A search over thickness of a film with (110) faces for the wanted band gap of SnS2 (I-42d)

Which thickness of a film with (110) faces brings the band gap of SnS2 (I-42d) to 2.06 eV? We accept anything within 0.01 eV. To find out, we run MS2 in VASP. The structures were relaxed beforehand. That was done with r2SCAN. Nothing between the listed points is computed. The available settings are 7.8, 9.7, 11.7 and 13.6 Å.

Start with 11.7 Å. The value comes out at 1.97 eV. The value is below the target. We do not yet know the direction, so the next run is at 7.8 Å. That gives 2.06 eV. This is close enough to 2.06 eV. We are done, after two runs.